Worked example: the pressure at which Pd (fcc) reaches a given volume per atom

For Pd (fcc) we seek the pressure that brings its volume per atom to 15.182 Å³, allowing a tolerance of 0.030 Å³. The calculations are run with PET-OMat-S in UPET 0.3.1. It should be borne in mind that the computations are limited to 0, 1.5, 3 and 6 GPa.

A first calculation at 0 GPa yields 15.328 Å³. As the current value is too high and pressure lowers the volume per atom, the search moves to 3 GPa. This gives 15.055 Å³. The straight line through the last pair of points crosses the target at about 1.6 GPa, so the next run is at 1.5 GPa, the nearest setting. It yields 15.188 Å³. We are within the tolerance, so the search is complete.